Looking through crystals of space group I-4m2 for the target formation energy

We go through 13 crystals of space group I-4m2 one at a time, computing the formation energy with optB88-vdW in SIESTA, until one lands within 0.1000 eV/atom of −1.1158 eV/atom. Earlier calculations give the volume per atom for each candidate, listed in the table below.

```
candidate   volume per atom (Å³)
GaInAsP                   25.584
Al3BiSb2                  31.643
ZrHfSi2O8                 11.060
Mg3Se2S                   25.799
Zn2CdSe2S                 23.716
Zn2HgSe2S                 23.781
Al3Sb2As                  28.329
AlGa2SbAs2                26.100
Cd3Se2S                   28.405
ZrHfSiGeO8                11.554
MgZn2Se2S                 23.121
Hf2SiGeO8                 11.453
SnSb                      30.267
```

For crystals of space group I-4m2, earlier results link a larger volume per atom to a higher formation energy in most cases. That guides which candidate comes next. Starting candidate Al3Sb2As. Result: −0.3568 eV/atom. Since the value is too high, we try Zn2HgSe2S, which has a smaller volume per atom (23.781 Å³). Result: −0.6588 eV/atom. We need a lower value and turn to MgZn2Se2S, with a smaller volume per atom of 23.121 Å³. It returns −1.0463 eV/atom. This crystal fits −1.1158 eV/atom, so the search closes after three runs.